We look for the biaxial strain in the (001) plane that gives La3Al2FeO9 (P4/mmm) a density of 6.965 g/cm³, within 0.010 g/cm³, using PBEsol calculations in VASP 6.6.1. The available runs cover -3, -2, -1 and 0 % and nothing in between.

The search opens at 0 %, where the result is 6.870 g/cm³.

It is known that stretching a crystal usually lowers its density. With the current value too low, the search moves to -2 % and obtains 7.048 g/cm³.

Treating the change between the last two runs as linear, we expect the target near -1.1 %. The run at -1 %, the nearest available, gives 6.959 g/cm³.

The value meets the target of 6.965 g/cm³ within the tolerance. The search is complete after three runs.